For Zr2Hf2CN3 (R3m), the strain along [0001] under uniaxial stress was sought at which the density equalled 10.35 g/cm³ to within 0.01 g/cm³. The density was calculated with PBEsol using VASP. The calculations were restricted to 0, +1, +2 and +3 %, and no other settings were available.

The initial setting was 0 %, for which 10.43 g/cm³ was obtained. The current value was too high, and because stretching a crystal usually lowers its density, the search turned to the side this implied. At +2 % the result was 10.33 g/cm³.

As the target was between the results obtained at 0 % and +2 %, the setting +1 % was tried next, giving 10.38 g/cm³. The search ended without a setting inside the tolerance. Results at the adjacent settings +1 % and +2 % bracketed the target of 10.35 g/cm³, with +2 % the closer at 10.33 g/cm³. Interpolating linearly, the target would have been reached at roughly +1.6 %.

The table below lists each of these runs in the order in which it was performed.

```
strain (%)  density (g/cm³)
0                     10.43
2                     10.33
1                     10.38
```